## Choosing the pressure for a set density in YNbO4 (Cmmm)

The task is to find the pressure at which YNbO4 (Cmmm) has a density of 5.078 g/cm³, within 0.007 g/cm³. The calculations use MACE-MPA-0 in MACE. Runs are possible only at 0, 1.5, 3 and 4.5 GPa.

At 0 GPa, the first calculation gives 4.943 g/cm³. So far the value is too low. It is known that pressure raises the density. This points to 1.5 GPa as the next setting. The result is 4.991 g/cm³.

By a straight line through the last two results, the target lies at about 4.2 GPa. The nearest setting available is 4.5 GPa. There the result is 5.081 g/cm³. This is within the tolerance of the target. The search ends with three runs in total.